There are 8 crystals of space group I-42d to choose from. We look for one with a band gap of 1.23 eV, within 0.08 eV, calculating one candidate at a time with PBE in FLEUR MaX-R8.1. The crystal structures had been relaxed beforehand with a different method, PBEsol.

The table below lists the mean atomic masses of the candidates, which are already known.

\begin{tabular}{lr}
\hline
candidate & mean atomic mass (u) \\
\hline
CdSnP2 & 73 \\
LiInSe2 & 70 \\
CdSnAs2 & 95 \\
GeS2 & 46 \\
AlAgS2 & 50 \\
CdSiAs2 & 73 \\
MgSnN2 & 43 \\
LiBO2 & 12 \\
\hline
\end{tabular}

Among crystals of space group I-42d, a higher mean atomic mass has in earlier results mostly gone together with a smaller band gap. The search draws on this tendency. We begin with CdSnAs2, which gives 0.00 eV. Since the value is too low, the next candidate should have a lower mean atomic mass. For CdSnP2 (73 u), the result is 0.44 eV. The last two results define a straight line. It reaches the target at a mean atomic mass of roughly 33 u, so MgSnN2, at 43 u, is next. Its value is 1.10 eV. The next candidate, LiBO2, has a lower mean atomic mass of 12 u, since the last result was too low. It gives 7.36 eV. The search ends without a match. On the results so far and the rule that guided the search, the wanted crystal should have a mean atomic mass between 12 u and 43 u. None of the untried candidates lies in that range. The closest result was that of MgSnN2, at 1.10 eV.